Task: find the biaxial strain in the (001) plane at which LaGdPd4 (F-43m) has a density of 10.20 g/cm³, give or take 0.01 g/cm³. Each run uses PET-OMat-S in UPET. The available settings are -2, -1, 0, +1 and +2 %. No others can be run.

The first run is at +2 %. It gives 9.94 g/cm³. So far the value is too low. Since stretching a crystal usually lowers its density, the search moves to +1 %. The result is 10.00 g/cm³. On a straight line through the last two results, the target lies at about −2.3 %. At −2 %, the nearest available setting, we get 10.21 g/cm³. The target is met, so the search finishes.

Here are all the runs from this section, listed in the order they were made.

```
strain (%)	density (g/cm³)
2	9.94
1	10.00
-2	10.21
```